Among 9 crystals of four elements, one is sought whose effective electron mass lies within 0.010 mₑ of 0.441 mₑ. Candidates are calculated one after the other, using PBEsol in Quantum ESPRESSO 7.5. LDA was used for the preceding structure relaxation.

The table lists the band gap of each candidate, taken from earlier calculations.

```
candidate   structure  band gap (eV)
Sr2HfPbO6        Amm2          1.058
Na2CdSe2O6       R-3m          3.901
Cs2RbYF6        Fm-3m          6.527
Cs2YAgF6        Fm-3m          3.136
LiLaSb2O7       I-4m2          0.356
Ba2HfPbO6      P4/mmm          0.657
Cs2Zn3TeN2     P6/mmm          0.754
Zn2SiGeN4          Pc          2.830
Mg2SiGeN4          Pc          3.604
```

Earlier results for crystals of four elements show that a larger band gap mostly goes with a larger effective electron mass. This guides the choice of candidates.

The first run is for LiLaSb2O7. Its effective electron mass is 0.255 mₑ. Too low. Na2CdSe2O6 is chosen next for its larger band gap of 3.901 eV. The result is 0.656 mₑ. The last two points, joined by a straight line, reach the target near a band gap of 2.000 eV. Zn2SiGeN4 is the nearest candidate left (2.830 eV). It gives 0.271 mₑ. Linear estimate from the last two results: band gap of about 3.303 eV. Nearest remaining candidate: Cs2YAgF6, at 3.136 eV. Result: 0.479 mₑ. This search ends with no crystal found. It used four runs. The wanted band gap is expected between 2.830 eV and 3.136 eV, based on the results and the search rule. The candidates not yet computed all fall outside that range. The best result is 0.479 mₑ, obtained for Cs2YAgF6.